Calculations with PBEsol in VASP seek the strain along [110] under uniaxial stress at which the density of ZnGa2O4 (spinel) equals 6.13 g/cm³, within 0.01 g/cm³. The possible settings are -1.5, 0, +1.5 and +3 %. Values between them were not calculated.

The first run, at -1.5 %, gives 6.17 g/cm³.

The last result was too high. In general, stretching a crystal usually lowers its density. This led to 0 % as the next setting, with a result of 6.13 g/cm³. The value is within the tolerance of the target, so the search stopped.